Using PBE in SIESTA 5.4.2, I looked for the share of Al replaced by In at which the formation energy of Al3GaO6 (Cm) equals -1.59 eV/atom to within 0.06 eV/atom. Only the following settings could be computed: 0, 33.3, 66.7 and 100 %.

My first run, at 33.3 %, gives -2.27 eV/atom. The value is below the target. With only one point I cannot yet tell the direction, so my second run is at 100 %, giving -1.57 eV/atom. That is close enough to the target of -1.59 eV/atom, so the search ends after two runs.